For CdTe (zinc blende), we searched for the strain along [111] under uniaxial stress at which the minimum direct gap equals 0.585 eV to within 0.004 eV, using PBEsol as implemented in VASP. The setting can take only the values -3, -2, -1 and 0 %, and no other values were available for the calculations.

Starting at −1 %, we obtain 0.613 eV. This is too high, and a single run does not show in which direction to move, so a second run was made at −3 %. It gives 0.560 eV.

A straight line through the last two runs reaches the target at about −2.1 %. The nearest available setting is −2 %, which gives 0.584 eV. With this, the target of 0.585 eV is met within the tolerance, and the search is finished after three runs.

The table below lists all runs described above, in the order in which they were carried out.

| strain (%) | minimum direct gap (eV) |
|---|---|
| −1 | 0.613 |
| −3 | 0.560 |
| −2 | 0.584 |